# Finding the share of Pt replaced by Zn at which BaPt5 (P6/mmm) reaches a given lattice parameter a

At which share of Pt replaced by Zn does the lattice parameter a of BaPt5 (P6/mmm) reach 5.6091 Å, within 0.0007 Å? Calculations with PBE in Quantum ESPRESSO 7.5 answer this. Runs are available only at 0, 3.33, 6.67 and 10 %.

At 3.33 %, the starting value is 5.6107 Å.

Since the value is too high and one run leaves the direction open, we test 10 % and get 5.6215 Å.

The step went astray. At 0 %, on the other side, the result is 5.6070 Å.

The target of 5.6091 Å falls between the results for 0 % and 3.33 %, two adjacent settings, and neither result is within tolerance. So no setting fits. The closest is 3.33 % (5.6107 Å), and a straight line between the two meets the target at roughly 1.9 %.